Finding the pressure that gives Ga3Sb2As3N4 (P3m1) a target lattice parameter a

For Ga3Sb2As3N4 (P3m1), find the pressure that gives a lattice parameter a of 3.133 Å, within 0.001 Å. Method r2SCAN+rVV10, program unnamed. The settings are limited to 0, 1, 2 and 3 GPa.

Start at 0 GPa, giving 3.146 Å. Value too high. Because pressure usually shortens the lattice parameters, the search moves to 2 GPa. Result: 3.125 Å. By a linear estimate the target lies at about 1.2 GPa. Next run at 1 GPa, the nearest setting: 3.134 Å. That meets the target of 3.133 Å within tolerance after three runs. Search complete.